**Biaxial strain in the (001) plane required for a given minimum direct gap of ZrSnPb2O6 (Pmm2)**

The objective is a minimum direct gap of 2.175 eV for ZrSnPb2O6 (Pmm2), to within 0.005 eV, by adjusting the biaxial strain in the (001) plane. Each run is a PBE calculation in GPAW. Calculations are available only at the following settings: -1, -0.5, 0, +0.5 and +1 %.

The first run, at -0.5 %, gives 2.252 eV. This is above the target. As a single run does not show in which direction to move, a second run is made at -1 %. It gives 2.263 eV. The result moved away from the target, so the direction is reversed. At +0.5 %, the value is 2.205 eV. Drawing a straight line through the two most recent results gives an estimate of about +1.28 %. At +1 %, the nearest setting available, the value is 2.172 eV. The result is close enough to the target, and the search stops after four runs.